Screening crystals that contain oxygen for a target maximum atomic spin moment

Aim: find among 8 crystals that contain oxygen one whose maximum atomic spin moment is 2.805 μB, within 0.070 μB. Candidates are run one by one with r2SCAN+rVV10 in the unnamed plane-wave code. Before these calculations, all structures were relaxed with r2SCAN. From earlier work, the density of states near the Fermi level of each candidate is as follows.

```
candidate         structure  DOS within 0.2 eV of the Fermi level (states/eV per atom)
TiRuO4                 Cmmm                                                       0.39
Sr2MnO3                Immm                                                       0.11
Sr2VO4               I4/mmm                                                       0.28
SrRuO3               I4/mcm                                                       0.24
SrMn2BiO6              I4mm                                                       0.11
SrRuO3                 Imma                                                       0.24
Ba2FeBiO6             Fm-3m                                                       0.09
SrRuO3     cubic perovskite                                                       0.23
```

For crystals that contain oxygen, earlier data show a smaller maximum atomic spin moment mostly accompanying a higher density of states near the Fermi level. That trend informs which candidate comes next.

Starting with Sr2VO4: 0.792 μB.

That is too low, so a crystal with a lower density of states near the Fermi level is next: Ba2FeBiO6, whose density of states near the Fermi level is 0.09 states/eV per atom. It gives 2.835 μB.

This crystal meets the target of 2.805 μB, so no further candidates need checking.